The task is to find which of 9 crystals that contain scandium reaches a formation energy of −0.4142 eV/atom ±0.0900 eV/atom. Candidates are run one by one with PBEsol in GPAW 26.7.0. The mean nearest-neighbour distance of every candidate is already known from previous calculations:

```
candidate         structure  mean nearest-neighbour distance (Å)
Li2ScAg2               C2/m                                2.702
Li6ScPb                R-3m                                2.783
Sr2ScBiO6            P4/mmm                                2.187
Sc3InN                Pm-3m                                2.389
ScPt2W                 Amm2                                2.673
ScCd              CsCl type                                3.013
Ba2ScNbO6            P4/mmm                                2.162
CsScCl3    cubic perovskite                                2.738
ScNbSi2                Amm2                                2.642
```

Among crystals that contain scandium, those with a larger mean nearest-neighbour distance have mostly had a higher formation energy in earlier results. That guides which candidate to try.

1. I started with Ba2ScNbO6. Its formation energy comes out as −3.1616 eV/atom.
2. As the value fell short of the target, Li6ScPb, whose mean nearest-neighbour distance is larger at 2.783 Å, was calculated next and gave −0.0273 eV/atom.
3. By a linear estimate the target needs a mean nearest-neighbour distance of about 2.706 Å. I ran Li2ScAg2 (2.702 Å), the nearest remaining, and got −0.1575 eV/atom.
4. A straight line through the last two results puts the target at a mean nearest-neighbour distance of about 2.542 Å. Closest among those left is ScNbSi2 (2.642 Å), which gives −0.4644 eV/atom.

It matches −0.4142 eV/atom, which ends the search after four runs.